### Dependence of the maximum zone-centre phonon frequency without LO shift of SiO2 (rutile) on biaxial strain in the (100) plane

The aim is the biaxial strain in the (100) plane that brings the maximum zone-centre phonon frequency without LO shift of SiO2 (rutile) to 912 cm⁻¹ within 1 cm⁻¹. The calculations use PBEsol in the unnamed plane-wave code. Calculations are available only at -1, -0.5, 0, +0.5 and +1 %.

A first run at 0 % returns 925 cm⁻¹.
Since the result exceeds the target and the direction of change is not yet known, a second run follows at -1 %, yielding 935 cm⁻¹.
A straight line through the last two runs reaches the target at about +1.30 %. The nearest available setting, +1 %, gives 912 cm⁻¹.
This result lies within the tolerance, which ends the search after three runs.